## Screening crystals of space group Fm-3m for a target mean nearest-neighbour distance

Target: a mean nearest-neighbour distance of 3.0592 Å, within 0.0200 Å, among 9 crystals of space group Fm-3m. Each candidate is calculated in turn with PET-MAD-S 1.6 in UPET 0.3.1.

For all candidates, the mean atomic mass is known beforehand:

```
candidate   mean atomic mass (u)
TaAuPb2O6                     89
Li6MgCl8                      23
Rb2GaAuCl6                    65
ScInAu2F6                     67
Li6MgF8                       15
Li6MgBr8                      47
TaMo3                        117
CaMoPb2O6                     65
Cs2AgBiBr6                   106
```

For crystals of space group Fm-3m, earlier results show mean atomic masses and mean nearest-neighbour distances rising together in most cases, and the choice of candidates follows this.

The mean nearest-neighbour distance of Rb2GaAuCl6, the first candidate, comes out as 2.6648 Å. Since the value falls short of the target, Cs2AgBiBr6 follows, with a higher mean atomic mass (106 u) and a result of 3.0550 Å. With the target of 3.0592 Å met within tolerance, this crystal ends the search. In total, two runs were made.